Among 10 crystals of space group Pm, we look for an effective electron mass of 0.16 mₑ, allowing 0.01 mₑ. Candidates are calculated one after another with r2SCAN in GPAW 26.7.0. Earlier calculations provide the following band gaps for the candidates.

```
candidate      band gap (eV)
Zn7HgTe8                 1.3
Mg2BeCd2HgSe6            1.6
Si4GeSnN8                3.3
AlInAsP                  1.5
ZnCd3Se4                 1.1
Zn6WMoN8                 2.5
ZnCd2Te3                 1.3
Mg2ZnCdO4                1.6
Al2InP2N                 0.5
AlIn7N8                  0.3
```

Among crystals of space group Pm, a larger band gap has mostly gone with a larger effective electron mass in earlier results. We use this to pick candidates. ZnCd2Te3 comes first, and its effective electron mass is 0.10 mₑ. Since the value falls short, we try AlInAsP, whose band gap is larger at 1.5 eV. It gives 0.13 mₑ. The result is below the target. Next is Mg2BeCd2HgSe6, with a larger band gap of 1.6 eV, giving 0.16 mₑ. The search ends here, since this crystal is the one that matches 0.16 mₑ.